### Search over biaxial strain in the (001) plane for a target density of Zn2SeS (P-4m2)

Target: a density of 4.55 g/cm³ (tolerance 0.01 g/cm³) for Zn2SeS (P-4m2), to be reached by adjusting the biaxial strain in the (001) plane. Method PET-OMat-S, code UPET. No settings other than 0, +1, +2 and +3 % can be run.

The first run, at 0 %, gives 4.59 g/cm³. The result so far is too high, and stretching a crystal usually lowers its density. This points to +1 %. Result: 4.55 g/cm³. That meets the target of 4.55 g/cm³. Search complete.